### Which of the crystals of three elements came closest to the wanted formation energy

In this example we had 17 crystals of three elements and wanted to find one with a formation energy of -1.71 eV/atom, within 0.10 eV/atom. We calculated the formation energy with SevenNet-l3i5+D3(BJ) in SevenNet, one candidate at a time. The following table shows the volume per atom for each candidate, taken from earlier calculations.

\begin{tabular}{lrr}
\hline
candidate & structure & volume per atom (Å³) \\
\hline
Hf3TiSe8 & P1 & 21.466 \\
ZnGeP2 & I-42d & 19.738 \\
Hf2Se3S & P-3m1 & 23.866 \\
Al5AsP4 & R3m & 20.662 \\
ScInO3 & R3m & 13.028 \\
ZrSiO4 & Cmmm & 10.507 \\
ScBiO4 & I-4 & 28.335 \\
HfSn3O8 & Immm & 12.473 \\
MgZn3S4 & Cm & 20.210 \\
Zr3HfO8 & P-4m2 & 11.379 \\
Zr3HfO8 & Immm & 12.997 \\
In2SeS & P-6m2 & 28.094 \\
Ge3SnO8 & C2/m & 10.248 \\
HfSiO4 & F-43m & 23.246 \\
Hf2N2O & P-1 & 12.440 \\
GaInTe2 & P-6m2 & 32.487 \\
ZrHf2O6 & Immm & 10.896 \\
\hline
\end{tabular}

Our choice was guided by earlier results for crystals of three elements. In those, a larger volume per atom had mostly come with a higher formation energy. We started with Hf3TiSe8. Its formation energy was -1.14 eV/atom. Since the value was too high, the next candidate needed a smaller volume per atom. We took ZnGeP2 (19.738 Å³), which gave -0.19 eV/atom. Against the rule of thumb, ZnGeP2 took us further from the target. This showed that the volume per atom alone did not decide the result, and the search went on. We were above the target. Following the rule of thumb, we tried Ge3SnO8, whose volume per atom of 10.248 Å³ is smaller. The result was -1.69 eV/atom. This was the crystal we had been looking for, so the search stopped here.